## Tuning the mean nearest-neighbour distance of MgZnSe2 (P-6m2) by strain along [0001] under uniaxial stress

At which strain along [0001] under uniaxial stress does the mean nearest-neighbour distance of MgZnSe2 (P-6m2) reach 2.498 Å, within 0.001 Å? We answer this with PET-MAD-S 1.6+D3(BJ) calculations in UPET. Only the settings 0, +1, +2 and +3 % are available for runs.

A first run at 0 % returns 2.510 Å. The first result, taken at an end of the range, was too high. This leaves only one direction open. Running with +2 % gives 2.498 Å. The deviation from the target of 2.498 Å is within the tolerance, so no further runs are needed.